Searching crystals that contain lithium for a given maximum zone-centre phonon frequency without LO shift

Among 17 crystals that contain lithium, we look for one with a maximum zone-centre phonon frequency without LO shift of 795.6 cm⁻¹, within 20.0 cm⁻¹, calculating each candidate separately with PBE in SIESTA. The mean nearest-neighbour distance of each candidate is known from earlier calculations and is listed below.

| candidate | structure | mean nearest-neighbour distance (Å) |
|---|---|---|
| LiInO2 | I4_1/amd | 2.21 |
| Li6CS | P-6m2 | 2.19 |
| Li6SeC | P-6m2 | 2.21 |
| Ca2LiGe | F-43m | 3.17 |
| LiCuSi2B2 | P-3m1 | 2.23 |
| NaLiNb2O4 | P-3m1 | 2.18 |
| Li4TiNb3 | Im-3m | 2.71 |
| Li6LaSc | R-3m | 2.90 |
| Li2MgSn | P4/mmm | 2.95 |
| Li6ScPb | R-3m | 2.83 |
| Li2LuMg | Heusler | 3.04 |
| LiMgAuSn | F-43m | 2.91 |
| Li2TaAsO6 | R-3 | 1.91 |
| Li3AuI4 | I4/mmm | 3.02 |
| Li8HfO6 | R-3 | 1.96 |
| LiTaO3 | R-3 | 1.97 |
| BaLi5 | P6/mmm | 3.15 |

Within crystals that contain lithium, those with a larger mean nearest-neighbour distance have mostly shown a lower maximum zone-centre phonon frequency without LO shift in earlier results, and this guides the search.

1. First in line is Li6CS, with a calculated value of 531.4 cm⁻¹.
2. This is too low, so a crystal with a smaller mean nearest-neighbour distance is tried next: Li2TaAsO6, whose mean nearest-neighbour distance is 1.91 Å. It gives 813.1 cm⁻¹.

With this result, the search has found its crystal after two runs.